**Which of the crystals that contain phosphorus has the wanted band gap**

This search goes through 15 crystals that contain phosphorus to find one with a band gap of 5.59 eV within 0.20 eV. Candidates are calculated one by one using PBE+D3(BJ) in CP2K 2026.2. We did not relax the structures with the same method. They had already been relaxed with PBEsol.

The table below lists the mean atomic mass of each candidate, which is already known.

| candidate | structure | mean atomic mass (u) |
|---|---|---|
| NaAg4P2 | R-3m | 73.8 |
| AlGa2P3 | I-4m2 | 43.2 |
| LiP2HO6 | R32 | 16.6 |
| LuPO4 | P6_222 | 45.0 |
| GaIn3P4 | P3m1 | 67.3 |
| Al2GaIn2P5 | Cm | 50.8 |
| Ga4SbAs2P | P-42m | 72.7 |
| Ga2InP3 | R3 | 57.9 |
| Al4GaAs4P | I-4 | 50.8 |
| Al4GaAs2P3 | P1 | 42.0 |
| Al2Ga2PN3 | Pm | 33.3 |
| Al4Ga2As5P | P3m1 | 54.4 |
| Ga4P3N | P-43m | 48.2 |
| Al2BiP | P3m1 | 73.5 |
| BPO4 | P1 | 17.6 |

Within crystals that contain phosphorus, earlier results link the two properties. Crystals with a higher mean atomic mass mostly have a smaller band gap, and we pick the next candidate with this in mind.

1. Our first candidate, Al2BiP, gives a band gap of 0.00 eV.
2. To bring the result up, we choose BPO4, whose mean atomic mass of 17.6 u is lower. Its result is 5.39 eV.

This is the one we were looking for, found after two runs.